The question was which of 12 crystals of space group P4/mmm that contain fluorine would reach a maximum zone-centre phonon frequency without LO shift of 211 cm⁻¹, to within 10 cm⁻¹. To answer it, the maximum zone-centre phonon frequency without LO shift was calculated for one candidate after another with PET-MAD-S 1.6, using UPET.

Earlier calculations had given the mean nearest-neighbour distance for each candidate, as shown in the following table.

| candidate | mean nearest-neighbour distance (Å) |
|---|---|
| ScTlF4 | 2.18 |
| CaPbF4 | 2.43 |
| TaO2F | 1.95 |
| CsKClF | 2.99 |
| CsWN2F | 2.21 |
| SrPbF4 | 2.53 |
| RbWAs2F | 2.53 |
| CsKF2 | 2.86 |
| AlPbS2F | 2.33 |
| Na2CuBiF6 | 2.26 |
| BaAlS2F | 2.41 |
| RbNaMg2F6 | 2.13 |

For crystals of space group P4/mmm that contain fluorine, earlier results had shown that a larger mean nearest-neighbour distance mostly went with a lower maximum zone-centre phonon frequency without LO shift. The next candidate was chosen with this in mind.

1. First, RbWAs2F was calculated, giving a maximum zone-centre phonon frequency without LO shift of 251 cm⁻¹.
2. The value was too high. The next candidate therefore had a larger mean nearest-neighbour distance: CsKF2, with 2.86 Å, which gave 214 cm⁻¹.

The result was within the tolerance, so this crystal was the one looked for.